# Finding the strain along [111] under uniaxial stress that gives NiSi (P2_13) a chosen volume per atom

Our target is a volume per atom of 11.25 Å³ for NiSi (P2_13), with a tolerance of 0.01 Å³. The setting we vary is the strain along [111] under uniaxial stress, and each run uses MACE-MPA-0 in MACE 0.3.16. The workflow can run calculations only at 0, +1.2, +2.4 and +3.6 %.

The first run, at 0 %, gives 11.20 Å³.

The current value is too low. Since stretching a crystal usually gives it more volume, the next setting has to lie on the side that corrects this, which is +2.4 %. It gives 11.29 Å³.

A straight line through the last two runs reaches the target at about +1.3 %. The nearest setting available is +1.2 %, which gives 11.25 Å³.

This meets the target within the tolerance, and the search is complete after three runs.